This brief searches 12 point defects in crystals that contain nitrogen for one whose substitution energy is 1.96 eV, to within 0.20 eV. Each candidate is calculated in turn with PET-MAD-S 1.6, using UPET. The table lists the change in volume per atom of each candidate, taken from earlier calculations.

```
candidate,crystal structure,defect,change in volume (%)
WN,WC type,"Y-doped, cell of 36 atoms",2.18
Sc4InN3,P6_3/mmc,"Zr-doped, cell of 48 atoms",0.21
HfTi2N3,P-3m1,"Zr-doped, cell of 24 atoms",0.29
AlGaAsN,R3m,"In-doped, cell of 28 atoms",2.54
InN,wurtzite,"Sb-doped, cell of 36 atoms",5.15
Ti2CN,P4/mmm,"Ge-doped, cell of 32 atoms",3.77
ZnSiN2,R3m,"Ge-doped, cell of 28 atoms",1.45
Zr3NbN4,Cmmm,"F-doped, cell of 32 atoms",0.95
TaWMoN3,P3m1,"Nb-doped, cell of 24 atoms",0.04
NbW2CN2,P-6m2,"Ta-doped, −2.4% biaxial strain in the (0001) plane, cell of 24 atoms",0.10
Sc3InN4,Pmmm,"Al-doped, cell of 32 atoms",-2.25
Ta2Nb3N5,P-6m2,"Mo-doped, cell of 40 atoms",-0.36
```

For point defects in crystals that contain nitrogen, earlier results suggest that the change in volume per atom and the substitution energy tend to rise together. Candidates with a larger change in volume per atom are therefore expected to have a higher substitution energy.

1. The search begins with Sb-doped InN. Its substitution energy is 2.83 eV.
2. This is too high, so a crystal with a smaller change in volume per atom is tried next: Ge-doped Ti2CN, whose change in volume per atom is 3.77 %. It gives 3.93 eV.
3. Against expectation, Ge-doped Ti2CN gives a value further from the target, so the change in volume per atom is only part of the picture. The search continues. Since the value is too high, we turn to Ge-doped ZnSiN2, with a smaller change in volume per atom of 1.45 %. The result is 1.99 eV.

This crystal meets the target within the tolerance, which ends the search after three runs.